For YCuO2 (R-3m), we seek the share of Y replaced by In giving a lattice parameter c of 16.90 Å, with a tolerance of 0.02 Å, from PBEsol calculations carried out in Quantum ESPRESSO 7.5. Calculations are available only at 0, 33.3, 66.7 and 100 %.

A first run at 100 % returns 17.27 Å. Because the first run, at the end of the range, produced a value above the target, the search continued on the only side left. The run at 33.3 % gave 17.01 Å. Drawing a straight line through the last two results gives about 5 % for the target. At 0 %, the nearest setting available, the result is 16.91 Å. This result lies within the tolerance, which ends the search after three runs.